My goal was a lattice parameter b of 5.671 Å for NiPtSi2 (Pmc2_1), within 0.008 Å, by adjusting the pressure. I did the calculations in the unnamed code at the PBEsol level. Runs are possible only at 0, 5, 10 and 15 GPa.

At 0 GPa, the first result was 5.780 Å. The value so far was too high. Since pressure usually shortens the lattice parameters, I knew which side to go to, and the next run at 10 GPa gave 5.688 Å.

That moved toward the target, though not enough. I continued to 15 GPa and got 5.649 Å. I ended without a setting that works. 10 GPa and 15 GPa are adjacent settings whose results bracket 5.671 Å, yet both miss the tolerance. 10 GPa comes closest at 5.688 Å, and interpolating linearly puts the target near 12.2 GPa.